TiTaRu2 (Heusler): finding the pressure that gives the wanted density

Using PBE in Quantum ESPRESSO, I searched for the pressure at which TiTaRu2 (Heusler) has a density of 11.85 g/cm³, within 0.03 g/cm³. Settings other than 0, 3, 6 and 12 GPa could not be run, so only those values are covered.

At 0 GPa, the first calculation comes out at 11.69 g/cm³. Here the physics helps: pressure raises the density. With the current value too low, the search moves to 3 GPa, giving 11.84 g/cm³. Close enough: the result is within tolerance, and two runs were needed in total.